At which biaxial strain in the (001) plane does the band gap of K2Se (antifluorite) reach 3.85 eV, within 0.01 eV? Calculations with G0W0@PBE in ABINIT 10.8.3 answer this. The crystal structures had been relaxed beforehand with PBEsol. Calculations can be done at -1.5, 0, +1.5 and +3 % and at no other setting.

At +1.5 %, the first run gives 3.76 eV. Too low as it stands, the result leaves the direction open, so a second run is made at +3 %, giving 3.69 eV. A linear estimate from the last two runs puts the target at about −0.4 %. The nearest available setting, 0 %, gives 3.83 eV. The direction was right, but the step was too short. A run further on, at −1.5 %, gives 3.85 eV. The result lies close enough to 3.85 eV, so the search stops after four runs.

The runs discussed so far appear in the table below, in chronological order.

```
strain (%)  band gap (eV)
1.5                  3.76
3                    3.69
0                    3.83
−1.5                 3.85
```